The volume per atom of Ca3SbN (Pm-3m) depends on the pressure. We look for the pressure at which it equals 21.151 Å³, within 0.070 Å³. All runs use PBEsol in Quantum ESPRESSO 7.5. Runs are possible only at the settings 0, 1.5, 3 and 4.5 GPa.

At 0 GPa, the calculation gives 22.137 Å³. We have a value that is too high. It is known that pressure lowers the volume per atom. That points the search toward 3 GPa. With 3 GPa we obtain 21.188 Å³. The tolerance is met. The search took two runs.